At what pressure does the Drude plasma energy of K (bcc) come to 4.55 eV, within a tolerance of 0.02 eV? This is settled by calculations at the PBE+D3(BJ) level in Quantum ESPRESSO 7.5. Calculations are, however, available only at 0, 1, 2 and 3 GPa, so the answer must be drawn from these settings alone.

The first run, at 0 GPa, gives 4.29 eV. 2 GPa is taken next, because the first run, made at the outermost setting, returned a value that was too low and so left only one direction open. The value at 2 GPa is 4.67 eV.

Taking the last two results to lie on a straight line gives an estimate of about 1.4 GPa, and the run is made at the nearest available setting, 1 GPa. It gives 4.54 eV. The target of 4.55 eV is thereby met to within the tolerance, and the search stops here.